Tuning the minimum direct gap of Mg2Zn2CdO5 (R3m) by strain along [0001] under uniaxial stress

The aim was to find the strain along [0001] under uniaxial stress at which Mg2Zn2CdO5 (R3m) has a minimum direct gap of 0.56 eV, to within 0.01 eV, using PBEsol calculations in VASP. The available runs are restricted to -3, -1.5, 0, +1.5 and +3 %, and intermediate settings were not computed.

The search began at 0 %, where the value is 0.59 eV.

As the result is too high and the direction is not yet known, a second run at -1.5 % followed, giving 0.62 eV.

The last two runs, joined by a straight line, suggest roughly +1.5 %, and the nearest setting we could use, +1.5 %, yields 0.56 eV.

That is close enough to the target, 0.56 eV, and the search stops here after three runs.